**Required biaxial strain in the (001) plane for a target in-plane stress in SiGeO4 (I4_1md)**

For SiGeO4 (I4_1md), which biaxial strain in the (001) plane gives an in-plane stress of 3.03 GPa within 0.40 GPa? Calculations with rigid-ion Morse in LAMMPS answer this. Runs are possible at -1, -0.5, +0.5 and +1 % only.

Start at +1 %. Result: 4.21 GPa. Current result: too high. From physics, more stretching needs more tensile stress. So the search moves to +0.5 %. Result: 2.17 GPa. The search ends without a match. +0.5 % and +1 % are neighbours, and their results bracket 3.03 GPa. Both miss the tolerance. The closest is +0.5 % at 2.17 GPa. Linear interpolation puts the target near +0.71 %.